We have 13 crystals of three elements and want one whose Debye temperature is 348.36 K, give or take 30.00 K. The Debye temperature is calculated with UPET at the PET-OMat-S level, one crystal at a time.

The table below lists the mean nearest-neighbour distance of each candidate, taken from earlier calculations.

```
candidate,mean nearest-neighbour distance (Å)
TaVSi4 (C222),2.53
Cd6SeS5 (Cm),2.58
TaPt2Mo5 (P-4m2),2.58
Hf3Sn3N8 (R-3m),2.14
Ta3NiSi4 (Pm),2.43
VCrN2 (Pmm2),2.03
Ti2MoN3 (Immm),2.11
HgCdSe2 (P3m1),2.70
ScNi3B2 (P6/mmm),2.20
La2Ga3In9 (Cm),2.88
Ti2CoCu (Pm),2.55
CrMoC2 (P6_3/mmc),2.09
ZrSiS (P4/nmm),2.62
```

A helpful pattern from earlier results on crystals of three elements is that a larger mean nearest-neighbour distance usually comes with a lower Debye temperature. We follow it when choosing.

Our first calculation is for Ti2MoN3, and it gives 637.81 K.

Since the value is too high, we look for a larger mean nearest-neighbour distance. Ta3NiSi4 has 2.43 Å, and its result is 346.64 K.

With 346.64 K, Ta3NiSi4 is close enough to 348.36 K, so we can stop here.